## Search for the biaxial strain in the (001) plane at which ZrHfTi2O8 (Pmmm) reaches a given mean nearest-neighbour distance

Task: find the biaxial strain in the (001) plane at which the mean nearest-neighbour distance of ZrHfTi2O8 (Pmmm) reaches 1.9904 Å, within 0.0020 Å. Each run calculates the mean nearest-neighbour distance with r2SCAN in the unnamed code. Runs are possible only at -2, -1, 0, +1 and +2 %.

Run 1 at 0 %: 2.0028 Å.

The value is too high, and stretching a crystal usually moves its atoms apart. The next setting is therefore -1 %, with a result of 1.9911 Å. The result lies within the tolerance of the target, and the search stops after two runs.